Screening sheets that contain hafnium for a target ionisation energy

The search covers 10 sheets that contain hafnium, with the goal of an ionisation energy of 5.68 eV within 0.03 eV. One candidate at a time is calculated with LDA, run in SIESTA 5.4.2. Before these calculations, all structures were relaxed with PBE+D3(BJ).

The table below gives the band gap of each candidate, taken from earlier calculations.

\begin{tabular}{lrr}
\hline
candidate & form & band gap (eV) \\
\hline
ZrHf4S10 & single layer & 0.99 \\
ZrHf2S6 & single layer & 1.01 \\
Zr2HfTiS8 & single layer & 0.66 \\
ZrHfSeS5 & 2 layers & 0.60 \\
Hf2TiSnS8 & single layer & 0.49 \\
HfS2 & 3 layers & 0.92 \\
HfSe2 & turned 180°, Se over Se & 0.54 \\
Hf3TeSe5 & single layer & 0.27 \\
Zr2HfSe6 & 2 layers & 0.26 \\
ZrHf3Se8 & 2 layers & 0.31 \\
\hline
\end{tabular}

Previous work on sheets that contain hafnium indicates that a larger band gap usually accompanies a higher ionisation energy. This relation helps decide which candidate to try next.

The first candidate is HfS2, and its ionisation energy comes out as 6.48 eV. Since the last result is too high, ZrHf3Se8 is chosen next for its smaller band gap of 0.31 eV. The calculation gives 5.70 eV. This crystal is therefore the one that was looked for, and the search ends here.